Calculations with PBEsol, run in VASP, can tell us at which share of Li replaced by Na the mean nearest-neighbour distance of LiO (P6_3/mmc) comes to 1.8456 Å, within a tolerance of 0.0090 Å. It helps to keep in mind that the calculations cover just 0, 25, 50, 87.5 and 100 %, and nothing beyond these settings.

The first run, at 0 %, gives 1.7871 Å. The first run already used a setting at one end of the available range, and its result came out too low. That leaves only settings on one side to try, so the next run uses 25 %. It gives 1.7944 Å. The last step went the right way but not far enough, so the next run is at 50 %, further on. It gives 1.8432 Å. This is close enough to the target of 1.8456 Å, so the search stops after three runs.